# Locating a crystal with a given elastic constant C44 among crystals of four elements

An elastic constant C44 of 20.4 GPa is wanted, within 5.0 GPa. The candidates are 12 crystals of four elements. Each is calculated in turn, with PBEsol in Quantum ESPRESSO 7.5.

For each candidate, volume per atom has already been calculated. The results are given in the table.

```
candidate           volume per atom (Å³)
MgAg2C2O6 (R-3)                   10.935
AlHgSbSe (R3m)                    28.818
Cs2NaScCl6 (Fm-3m)                28.244
MgGa2GeN4 (I-4)                   11.536
Al2GaSb2As (I-4m2)                26.695
Sc2AlInN4 (I4/mmm)                10.867
Zr3HfCN3 (Pm-3m)                  11.906
KLaTi2O6 (P4/mmm)                 11.774
K2SrNb2O7 (I4/mmm)                14.213
InBSbP (R3m)                      21.477
BaGaSnH (P3m1)                    23.253
Ba2NaBrO6 (Fm-3m)                 13.715
```

Earlier results are available for crystals of four elements. They show that those with a larger volume per atom mostly have a lower elastic constant C44, and the candidates are chosen accordingly. The first choice is K2SrNb2O7, with a result of 31.3 GPa. Too high a value is found. Next comes BaGaSnH, whose volume per atom is larger, at 23.253 Å³. The result is 34.5 GPa. For BaGaSnH, the value moved the wrong way. The volume per atom is therefore not the only factor. The search goes on. To bring the value down, we take Al2GaSb2As, which has a larger volume per atom (26.695 Å³). This gives 41.5 GPa. The rule of thumb fails for Al2GaSb2As. Its result lies further from the target. The volume per atom alone is not enough. The search proceeds. Since the value exceeds the target, the next candidate should have a larger volume per atom. The choice falls on AlHgSbSe (28.818 Å³), which gives 19.8 GPa. The search ends with AlHgSbSe. Its result, 19.8 GPa, meets the target of 20.4 GPa. The total is four runs.